# Locating the strain along [0001] under uniaxial stress at which Ru (hcp) reaches a target c-axis phonon-limited resistivity at 300 K

Calculations with r2SCAN in the unnamed code determine the strain along [0001] under uniaxial stress at which Ru (hcp) has a c-axis phonon-limited resistivity at 300 K of 5.05 μΩ cm, to within 0.06 μΩ cm. The available settings are limited to -2, -1, 0, +1 and +2 %.

At 0 % the result is 5.51 μΩ cm. Since the value is too high and a single run gives no direction, the next run is at -1 %. Result: 5.24 μΩ cm. A straight line through the last two runs reaches the target at about -1.7 %. The nearest available setting, -2 %, gives 5.06 μΩ cm. The target is 5.05 μΩ cm, and this result is within tolerance. The search ends after three runs.